### Which biaxial strain in the (0001) plane gives WMoO4 (P-6m2) the band gap I want

Goal: a band gap of 0.61 eV for WMoO4 (P-6m2), within 0.04 eV, by adjusting the biaxial strain in the (0001) plane. Calculations: LDA, GPAW 26.7.0. I have -3, -2, -1 and 0 % to choose from when setting up runs, and nothing in between.

The first run, at 0 %, gives 0.38 eV. Since the starting setting was already an extreme one and the result was too low, I could only move in one direction. The next run, with -2 %, gives 0.88 eV. The linear estimate from the last two points is about -0.9 %. I ran the closest available setting, -1 %, and got 0.62 eV. This lies within the tolerance, which ends the search after three runs.